# Selecting from crystals of four elements on the basis of mean nearest-neighbour distance

Among 10 crystals of four elements, we seek one with a mean nearest-neighbour distance of 2.36 Å to within 0.03 Å, calculating the mean nearest-neighbour distance with PBEsol in the unnamed plane-wave code for one candidate at a time. Known values of the mean atomic mass for all candidates are summarised as follows.

| candidate | structure | mean atomic mass (u) |
|---|---|---|
| RbLuAsI | R3m | 116 |
| CaZnSi2O6 | C2/c | 26 |
| Zr2HfAlN4 | I-4m2 | 55 |
| TaNbTe4Se4 | P2 | 110 |
| Al2InSb2P | P3m1 | 74 |
| SnPbTeO2 | I4mm | 97 |
| Hf4TiC2N3 | R3m | 83 |
| Ni5Pt2IrSi8 | Pm | 69 |
| Li2FeCoO4 | P2/m | 24 |
| AlCuSO | P2/m | 35 |

Earlier results for crystals of four elements indicate that those with a higher mean atomic mass mostly also have a larger mean nearest-neighbour distance, and this trend guides the choice of candidates. The first candidate, Li2FeCoO4, gives a mean nearest-neighbour distance of 1.98 Å. Since the result lies below the target, the next candidate should have a higher mean atomic mass. The choice is Zr2HfAlN4 (55 u), giving 2.13 Å. The last two results, joined by a straight line, point to a mean atomic mass of about 103 u. Among the candidates left, SnPbTeO2 is nearest, with 97 u, and gives 2.42 Å. Joining the two most recent results with a straight line indicates a mean atomic mass of roughly 88 u. Hf4TiC2N3, at 83 u, is the closest remaining choice and returns 2.23 Å. The search concludes without identifying a suitable crystal. The data gathered so far, together with the search criterion, place the required mean atomic mass in the range 83 u to 97 u, yet no candidate still awaiting calculation lies in this range. The nearest value, 2.42 Å, belongs to SnPbTeO2.